Here 11 crystals of three elements are checked one at a time for a density of states near the Fermi level of 0.621 states/eV per atom, to within 0.030 states/eV per atom, using vdW-DF-cx in SIESTA 5.4.2. Before the calculations, each structure was relaxed with rev-vdW-DF2.

The candidates and their known mean atomic mass are as follows.

| candidate | mean atomic mass (u) |
|---|---|
| B3SbN4 (Pm) | 26.3 |
| FeNiI4 (C2/m) | 103.7 |
| ReSnTe4 (P3m1) | 135.9 |
| NbWS4 (P-6m2) | 67.5 |
| VMoS4 (P-6m2) | 45.9 |
| MoSnTe4 (P3m1) | 120.8 |
| Ti2SeS3 (P3m1) | 45.1 |
| CrTeSe (P3m1) | 86.2 |
| NbWSe4 (P-6m2) | 98.8 |
| WSnTe4 (P3m1) | 135.5 |
| TiBrO (Pmmn) | 47.9 |

The choice is guided by earlier results for crystals of three elements. There, crystals with a higher mean atomic mass mostly had a higher density of states near the Fermi level.

The first candidate is TiBrO. Its density of states near the Fermi level comes out at 0.534 states/eV per atom. Since the result is too low, we turn to NbWS4, which has a higher mean atomic mass (67.5 u). It gives 0.432 states/eV per atom. NbWS4 went the wrong way, which shows that the mean atomic mass alone does not settle it. Since the result is too low, we turn to NbWSe4, which has a higher mean atomic mass (98.8 u). It gives 0.468 states/eV per atom. That is too low, so next is a crystal with a higher mean atomic mass. This is MoSnTe4, at 120.8 u, and it gives 0.639 states/eV per atom. This crystal meets the target, and we stop.